Workflow record: in-plane stress of In4Se3S (P3m1) controlled by biaxial strain in the (0001) plane

The question was which biaxial strain in the (0001) plane gave In4Se3S (P3m1) an in-plane stress of 0.6 GPa, within 0.1 GPa. It was answered with calculations using PET-MAD-S 1.6+D3(BJ) in UPET 0.3.1. The workflow allowed runs at -1.5, -0.75, +0.75 and +1.5 % and at no other settings.

At −0.75 %, the first run gave −0.7 GPa. At this point the result was too low. It is known that more stretching needs more tensile stress. The search therefore moved to +0.75 %, which gave 0.6 GPa. With the result within the tolerance around the target of 0.6 GPa, the search was complete after two runs.